For Ta2W3C2N3 (Amm2), the volume per atom depends on biaxial strain in the (010) plane. Which value gives 9.901 Å³, within 0.030 Å³? PET-MAD-S 1.6 calculations in UPET decide. The choice of settings is fixed. Calculations can be done at -4.5, -3, -1.5 and 0 %, and at no other values.

We start at -3 %. The result is 10.120 Å³. Here the result is too high. It is known that stretching a crystal usually gives it more volume. Following this, we try -4.5 %. It yields 9.902 Å³. It meets the tolerance. In total the search took two runs.